**The mean nearest-neighbour distance of crystals of three elements and the choice of a suitable crystal**

Among 13 crystals of three elements, one is sought whose mean nearest-neighbour distance equals 1.638 Å within 0.020 Å. The candidates are calculated one after the other with PBEsol in VASP 6.6.1. Already known for all candidates is the mean atomic mass, listed in the table below.

| candidate | mean atomic mass (u) |
|---|---|
| FeCuPt2 (P4/mmm) | 127.39 |
| TaNb2P3 (Imm2) | 76.61 |
| Zn4TeSe3 (Amm2) | 78.25 |
| Ni3AuSn4 (P2/m) | 105.99 |
| NbMo3N4 (P-3m1) | 54.60 |
| Cd3SeS2 (I4/mmm) | 80.05 |
| Zr3HfN4 (P-6m2) | 63.52 |
| LaLuO3 (P-6m2) | 72.38 |
| Si3GeO8 (P-4) | 23.74 |
| Ga3InSb4 (I-42m) | 101.38 |
| Nb2PtSi2 (Immm) | 87.41 |
| Al3Sb2As (Cm) | 66.56 |
| LiBiSe2 (P4mm) | 93.47 |

Earlier results for crystals of three elements show that those with a higher mean atomic mass mostly have a larger mean nearest-neighbour distance. This guides the choice of candidates.

The first candidate is Nb2PtSi2, whose mean nearest-neighbour distance comes out as 2.472 Å. The value is too high. Taking Si3GeO8 next, whose mean atomic mass is 23.74 u and thus lower, gives 1.635 Å. As this agrees with the target value of 1.638 Å within the tolerance, this crystal is the one sought.